### Search for the share of Si replaced by Sn at which SiO2 (P6_322) reaches a given band gap

For SiO2 (P6_322), the share of Si replaced by Sn is varied until the band gap comes to 2.46 eV within 0.10 eV. Runs use VASP with r2SCAN-L. Runs are possible only at 0, 25, 50, 75 and 100 %.

The search starts at 100 % with a result of 2.24 eV.

The value from the first run, made at an end of the range, is too low. The settings left all lie on one side. The next run uses 50 % and yields 3.28 eV.

With the target between the results at 50 % and 100 %, the run at 75 % gives 2.50 eV.

This is within the tolerance, so the search ends.